The question here is at which biaxial strain in the (0001) plane the in-plane stress of ZnBeS2 (R3m) reaches 1.5 GPa, within 0.3 GPa, and we answer it with MS2 calculations in VASP. We're limited here, because the only settings available for a run are -1.6, -0.8, +0.8 and +1.6 %.

The first run is at -0.8 %, and it comes out at -1.7 GPa. What we have so far is too low. Physics helps here: more stretching needs more tensile stress. Following that, the next setting is +1.6 %, and it gives 2.8 GPa. Drawing a straight line through the last two points puts the target near +0.91 %, so we go to +0.8 %, the closest available setting, and get 1.5 GPa. This lands close enough to 1.5 GPa, so we are done after three runs.